**The biaxial strain in the (111) plane at which CaO (rock salt) attains a prescribed density**

The biaxial strain in the (111) plane is varied until the density of CaO (rock salt) lies within 0.01 g/cm³ of 3.40 g/cm³. The density is obtained with PBEsol in the unnamed code. Only the settings -1.6, -0.8, 0, +0.8 and +1.6 % are available for calculation.

Run 1 is at −0.8 % and gives 3.48 g/cm³. The last result was too high. The relevant physical fact is that stretching a crystal usually lowers its density. Accordingly, 0 % was chosen next. This run gave 3.44 g/cm³.

The last two runs, joined by a straight line, point to about +0.80 %. The closest available setting, +0.8 %, gives 3.40 g/cm³. The target is met within the tolerance. The search ends with this run.